**Pressure needed for a chosen lattice parameter b in HfNiSi2Ge2 (F222)**

Target: a lattice parameter b of 8.2168 Å for HfNiSi2Ge2 (F222), within 0.0050 Å. Setting: pressure. Method: PET-OMat-S in UPET. For this, the options are 0, 1.5, 3 and 4.5 GPa, with nothing outside that list.

At 0 GPa, the first result is 8.3216 Å. 1.5 GPa comes next, because the value is too high and pressure usually shortens the lattice parameters. This run gives 8.2858 Å. A straight line through the last two runs reaches the target at about 4.4 GPa. The nearest available setting is 4.5 GPa, which gives 8.2176 Å. Close enough to 8.2168 Å, so no further runs are needed.

The table below lists every run described above, in the order in which it was made.

```
pressure (GPa)	b (Å)
0	8.3216
1.5	8.2858
4.5	8.2176
```